The mean nearest-neighbour distance of PbO (P4/nmm) as a function of biaxial strain in the (001) plane

Our task is to find the biaxial strain in the (001) plane that brings the mean nearest-neighbour distance of PbO (P4/nmm) to 2.3548 Å, within 0.0010 Å. Each trial is a calculation with rev-vdW-DF2, run in VASP 6.6.1. Runs can only be made at 0, +0.75, +1.5 and +2.25 %.

A first calculation at 0 % gives 2.3413 Å. Here the result is too low. Since stretching a crystal usually moves its atoms apart, we can tell where to look rather than guess. The next run uses +0.75 %, and it yields 2.3482 Å. Drawing a straight line through the last two results, we expect the target near +1.47 %. We run at +1.5 %, the closest setting available, and obtain 2.3551 Å. The result lies within the tolerance, so no further runs are needed.